This search varies the strain along [001] under uniaxial stress for NbH2 (fluorite). The target mean nearest-neighbour distance is 1.9642 Å, within 0.0005 Å. Each run is a calculation with r2SCAN in the unnamed plane-wave code. The available settings are -2.4, -1.2, 0, +1.2 and +2.4 %. No other setting can be run.

First run at 0 %. Result: 1.9689 Å.
The value is too high. We know that stretching a crystal usually moves its atoms apart. So we move to -1.2 %. The result is 1.9663 Å.
A linear estimate from the last two runs gives about -2.2 %. The run is made at -2.4 %, the nearest setting. Result: 1.9639 Å.
The result is close enough to the target. No further run is needed.